### Searching crystals of space group Cm for a given minimum direct gap

Our goal is to find, among 12 crystals of space group Cm, a crystal with a minimum direct gap of 0.89 eV, to within 0.10 eV. The minimum direct gap is calculated with rev-vdW-DF2 in CP2K, one candidate at a time. We start from what earlier calculations tell us about the formation energy of each candidate:

```
candidate,formation energy (eV/atom)
ScSbTe2Se,-0.732
Mo4Te7S,-0.265
YAl2In3N6,-0.761
YScAl4N6,-1.667
ScAl4GaN6,-1.482
ScGe2SbTe5,-0.387
InSbTe2Se,-0.220
YAl2Ga3N6,-1.026
Ge2Sb2S5,-0.329
Sn5Se7S3,-0.352
Al6Se5S,-0.813
W2Te3S,-0.201
```

Earlier results give a useful rule for crystals of space group Cm: where the formation energy is higher, the minimum direct gap is mostly smaller. We let this guide the choice.

We start with YAl2Ga3N6, and its minimum direct gap comes out as 2.12 eV.

The result exceeds the target. The next choice, ScGe2SbTe5, has a higher formation energy of −0.387 eV/atom and gives 0.41 eV.

The linear estimate from the last two results is a formation energy of about −0.566 eV/atom. We take ScSbTe2Se (−0.732 eV/atom), the closest one left, and get 0.40 eV.

ScSbTe2Se doesn't follow the rule of thumb, since its result lies further from the target. So there is more to it than the formation energy. As the result falls short of the target, Al6Se5S, with a lower formation energy of −0.813 eV/atom, is calculated next and gives 1.34 eV.

The result exceeds the target, so a higher formation energy is needed. YAl2In3N6 has −0.761 eV/atom and gives 0.90 eV.

That matches the target of 0.89 eV, and we can stop after five runs.